Selection of a crystal with a specified maximum zone-centre phonon frequency without LO shift from crystals that contain calcium

The aim was to identify, among 9 crystals that contain calcium, a crystal whose maximum zone-centre phonon frequency without LO shift equals 558 cm⁻¹ to within 10 cm⁻¹. Calculations at the SevenNet-0 level were run with SevenNet 0.13.0 for one candidate at a time.

From earlier calculations, the following values of volume per atom are available for the candidates.

| candidate | structure | volume per atom (Å³) |
|---|---|---|
| Ca6SnO8 | Fm-3m | 14.8 |
| CaIn2SbP | P6_3mc | 29.3 |
| Ca2TiTaO6 | P4/mmm | 12.5 |
| Ca2MgSbN | P4/mmm | 21.0 |
| Ca2ZrTaO6 | P4/mmm | 13.8 |
| Ca3SnS | Pm-3m | 29.7 |
| SrCaRuSnO6 | P4mm | 13.4 |
| CaV2PbO6 | P4/mmm | 11.8 |
| CaRu2PbO6 | I-42m | 12.3 |

For crystals that contain calcium, it was found earlier that the maximum zone-centre phonon frequency without LO shift is mostly lower where the volume per atom is larger. This trend is used in selecting candidates.

1. The first candidate was Ca6SnO8, for which a maximum zone-centre phonon frequency without LO shift of 502 cm⁻¹ was obtained.
2. A result below the target was obtained, so CaRu2PbO6 was selected, having a smaller volume per atom of 12.3 Å³. The calculation gave 558 cm⁻¹.

This crystal is therefore the one that was sought, and the search is ended.